The aim is to find the share of Ga replaced by Al at which the lattice parameter a of Ga5SbP4 (Imm2) reaches 3.991 Å, to within 0.005 Å. The lattice parameter a is calculated with GFN1-xTB in tblite. Calculations are available only at the following settings: 0, 20, 60, 80 and 100 %.

A first calculation at 0 % gives 4.059 Å.

The search proceeds to 20 % and obtains 4.042 Å. This follows from the first run, made at the edge of the range, having returned too high a value, which left only one side to explore.

A linear estimate based on the last two runs gives about 80 %. Taking the nearest available setting, 80 %, the result is 3.970 Å.

On a straight line through the two latest runs, the target falls at about 62 %. At 60 %, the nearest setting, the value is 3.991 Å.

The search ends at 60 %, where the value of 3.991 Å meets the target of 3.991 Å.

For reference, the runs described above are tabulated here in the order in which they were performed.

```
share replaced (%)  a (Å)
0                   4.059
20                  4.042
80                  3.970
60                  3.991
```